# How I found the biaxial strain in its plane for a chosen electron affinity in ZnSnBr6 (single layer)

Here the goal is an electron affinity of 5.04 eV for ZnSnBr6 (single layer), to within 0.01 eV, by adjusting the biaxial strain in its plane. I did the calculations with r2SCAN in VASP. Before these calculations, the geometries had already been relaxed with PBEsol. Runs are only possible at 0, +1, +2 and +4 %, so I'll stick to those.

At 0 % the first calculation gives 4.93 eV. A run at one limit of the range gave a value that is too low. The search can only move inward from there. Next comes +1 %, with a result of 4.98 eV. From a linear estimate on the last two runs, the target should be at about +2.2 %. I went with +2 %, the nearest option, and it gives 5.04 eV. This is close enough to 5.04 eV, so no further runs were needed.